We search 12 crystals that contain tin for a Debye temperature of 576.69 K, within 20.00 K, calculating one candidate at a time with PBE in VASP. From earlier calculations we already have the volume per atom of each candidate, and we put them in a table.

| candidate | volume per atom (Å³) |
|---|---|
| GeSn4C3 (P-43m) | 19.412 |
| TaSn2BiO6 (R-3) | 15.265 |
| CsRbSnCl6 (F-43m) | 32.959 |
| SiGe2SnO8 (P2) | 9.791 |
| HfSiGeSnO8 (Pmmm) | 10.944 |
| Sc2SnPbO6 (R-3) | 14.575 |
| GeSn (P3m1) | 30.098 |
| GeSnSeS (P4/mmm) | 24.138 |
| SnPbBi2O6 (R-3) | 17.053 |
| Sc3SnB (Pm-3m) | 20.189 |
| Cs2SnH6O6 (R-3) | 13.613 |
| NbGe2Sn (P-4m2) | 28.157 |

We lean on a trend from earlier results. In crystals that contain tin, the ones with a larger volume per atom mostly show a lower Debye temperature, and that tells us where to look.

1. We start with GeSn, and its Debye temperature comes out at 227.78 K.
2. Since we're below the target, we try TaSn2BiO6, with its smaller volume per atom of 15.265 Å³. It gives 285.49 K.
3. Too low. We move to a smaller volume per atom and take SiGe2SnO8, whose volume per atom is 9.791 Å³. It gives 671.40 K.
4. A straight line through the last two results puts the target at a volume per atom of about 11.134 Å³. Of the crystals left, HfSiGeSnO8 comes nearest, at 10.944 Å³, and gives 585.18 K.

So this is the crystal we are looking for, and we stop after four runs.